**Searching crystals that contain potassium for a wanted band gap**

Which of 11 crystals that contain potassium has a band gap of 4.45 eV, within 0.20 eV? To find out, we run PBE calculations in PySCF, one candidate per run. Just so it's clear where the structures come from, they had been relaxed with PBEsol beforehand, not with the method used for these values. What we have to start with is the mean atomic mass of each one:

```json
[
  {"candidate": "K2S", "structure": "antifluorite", "mean atomic mass (u)": 36.8},
  {"candidate": "KEuAu2As2", "structure": "P-3m1", "mean atomic mass (u)": 122.5},
  {"candidate": "KB3H3", "structure": "Fm-3m", "mean atomic mass (u)": 10.7},
  {"candidate": "Cs2KBiCl6", "structure": "Fm-3m", "mean atomic mass (u)": 72.7},
  {"candidate": "K2HgAs", "structure": "P6_3/mmc", "mean atomic mass (u)": 88.4},
  {"candidate": "K2BrCl", "structure": "R-3m", "mean atomic mass (u)": 48.4},
  {"candidate": "KAgH2O2", "structure": "Pm", "mean atomic mass (u)": 30.2},
  {"candidate": "KLiSe2", "structure": "P6_3/mmc", "mean atomic mass (u)": 51.0},
  {"candidate": "KLiZnS2", "structure": "I-4m2", "mean atomic mass (u)": 35.1},
  {"candidate": "KBr", "structure": "rock salt", "mean atomic mass (u)": 59.5},
  {"candidate": "CsK", "structure": "P4/mmm", "mean atomic mass (u)": 86.0}
]
```

Going by earlier results for crystals that contain potassium, those whose mean atomic mass is higher mostly have a band gap that is smaller. That steers the next pick. Our first calculation is for K2BrCl, which comes to 4.70 eV. The result exceeds the target, and the search turns to a higher mean atomic mass. The choice is KBr, at 59.5 u, which yields 4.57 eV. So the search ends at KBr, with 4.57 eV, after two runs.